# Screening films that contain cobalt for a target density of states near the Fermi level

We screen 8 films that contain cobalt for a density of states near the Fermi level of 0.66 states/eV per atom, within 0.02 states/eV per atom, calculating one candidate after another with r2SCAN in the unnamed plane-wave code. The mean nearest-neighbour distance of each candidate is known from earlier calculations:

```json
[
  {"candidate": "Co2CuAuSi4(010)", "crystal structure": "–", "film": "11 Å, Au at the surface", "mean nearest-neighbour distance (Å)": 2.2968},
  {"candidate": "Al2CoRu(110)", "crystal structure": "Heusler", "film": "4.2 Å", "mean nearest-neighbour distance (Å)": 2.4762},
  {"candidate": "CoNiAs2(11-20)", "crystal structure": "P-3m1", "film": "3.6 Å", "mean nearest-neighbour distance (Å)": 2.2978},
  {"candidate": "Ti8Co2O5(10-11)", "crystal structure": "–", "film": "11 Å, Co at the surface", "mean nearest-neighbour distance (Å)": 2.0451},
  {"candidate": "Co2Ir7Ru5Si14(110)", "crystal structure": "–", "film": "15 Å, Co at the surface", "mean nearest-neighbour distance (Å)": 2.4386},
  {"candidate": "CoPtSi2(010)", "crystal structure": "Pmc2_1", "film": "11.8 Å", "mean nearest-neighbour distance (Å)": 2.2745},
  {"candidate": "LaCo2Ge(11-20)", "crystal structure": "R-3m", "film": "6.1 Å", "mean nearest-neighbour distance (Å)": 2.3908},
  {"candidate": "LaCo2Ge2(100)", "crystal structure": "I4/mmm", "film": "8.0 Å", "mean nearest-neighbour distance (Å)": 2.4283}
]
```

The choice is guided by earlier results for films that contain cobalt: where the mean nearest-neighbour distance is larger, the density of states near the Fermi level is mostly higher as well.

We start with LaCo2Ge(11-20), which gives 0.84 states/eV per atom. This is too high, so a crystal with a smaller mean nearest-neighbour distance is next: CoPtSi2(010), at 2.2745 Å. It gives 0.28 states/eV per atom. By a straight line through the two latest results, the target lies near a mean nearest-neighbour distance of 2.3534 Å. CoNiAs2(11-20), at 2.2978 Å, is nearest and gives 0.47 states/eV per atom. Of the values computed in three runs, the one for LaCo2Ge(11-20) (0.84 states/eV per atom) came closest. By those results and the search rule, the wanted crystal should have a mean nearest-neighbour distance between 2.2978 Å and 2.3908 Å. No untried candidate falls there, so the search ends without a result.